### Which of the crystals of space group Pm that contain phosphorus has the volume per atom I want?

Using PBEsol in the unnamed code, I searched 12 crystals of space group Pm that contain phosphorus for a volume per atom of 28.2 Å³, within 0.5 Å³, one calculation at a time.

Here is the mean atomic mass of each candidate, known in advance:

| candidate | mean atomic mass (u) |
|---|---|
| Ga6SbAs2P3 | 65.24 |
| AlIn2PN2 | 52.60 |
| In6Sb3As2P | 102.92 |
| In6SbAs3P2 | 91.45 |
| Al2Ga4Sb3P3 | 65.92 |
| AlGa5As3P2N | 56.36 |
| Al3In5Sb6AsP | 93.22 |
| Ga3InAs2P2 | 66.97 |
| Al6Sb3As2P | 59.00 |
| Ga6Sb3As2P | 80.37 |
| Al2GaIn2B3P8 | 39.60 |
| Al4Ga4As5P3 | 53.40 |

In earlier results for crystals of space group Pm that contain phosphorus, a higher mean atomic mass is mostly paired with a larger volume per atom. I used that pattern to decide which candidate to try.

The first candidate is Al6Sb3As2P, and its volume per atom comes out as 25.4 Å³. The result is below the target, so I picked Ga3InAs2P2, whose mean atomic mass is higher at 66.97 u. It gives 22.6 Å³. That step with Ga3InAs2P2 took me further from the target, which shows that the mean atomic mass is not everything. The search goes on. Since the value is too low, I chose In6SbAs3P2, with a mean atomic mass of 91.45 u, which is higher. The result is 28.2 Å³. That meets the target of 28.2 Å³, so this crystal is the one.